The aim is to find, among 14 point defects in crystals that contain hafnium, a crystal whose defect formation energy is 15.163 eV to within 0.500 eV. Candidates are calculated one after another using PBEsol in Quantum ESPRESSO 7.5.

Earlier calculations provide the outward shift of the neighbours for every candidate, as given in the following table.

| candidate | crystal structure | defect | mean outward shift of neighbours (Å) |
|---|---|---|---|
| Hf2TaC3 | P-3m1 | Hf vacancy, cell of 23 atoms | 0.07 |
| Zr3HfO8 | Amm2 | O vacancy (site 3 of 6), cell of 23 atoms | −0.06 |
| HfTiO4 | P2_1/m | Ti vacancy, cell of 23 atoms | 0.20 |
| Hf4CN3 | R-3m | N vacancy (site 2 of 2), cell of 31 atoms | 0.04 |
| HfSi2 | Cmcm | Hf vacancy, cell of 29 atoms | −0.13 |
| Zr2Hf2CN2 | R3m | Hf vacancy (6-fold site), cell of 27 atoms | 0.10 |
| ZrHfPb2O6 | R3m | Pb vacancy (site 1 of 2), cell of 29 atoms | 0.17 |
| Zr2Hf2C3N | R-3m | Hf-on-Zr antisite, cell of 32 atoms | −0.02 |
| ZrHfN2 | P-6m2 | N vacancy, cell of 35 atoms | 0.04 |
| HfTi2GeO8 | C222 | O vacancy (next to 1 Hf and 2 Ti), cell of 35 atoms | 0.07 |
| HfNiGe | half-Heusler | Ni vacancy, cell of 23 atoms | −0.07 |
| ZrHf2TiO8 | I-42m | Hf vacancy, cell of 23 atoms | 0.31 |
| HfVN2 | P-6m2 | V vacancy, +2.4% biaxial strain in the (0001) plane, cell of 35 atoms | 0.14 |
| HfWO5 | Pm | O vacancy (site 5 of 5), cell of 27 atoms | 0.36 |

Earlier results for point defects in crystals that contain hafnium show that those with a larger outward shift of the neighbours mostly also have a higher defect formation energy. This relation guides the choice of the next candidate.

The first result, for the O vacancy in HfTi2GeO8, is 5.541 eV.

The result is too low, so a crystal with a larger outward shift of the neighbours is taken next: the Hf vacancy in ZrHf2TiO8, with an outward shift of the neighbours of 0.31 Å. It gives 15.435 eV.

Since the value is sufficiently close to the target of 15.163 eV, this is the crystal that was being looked for. The search required two runs.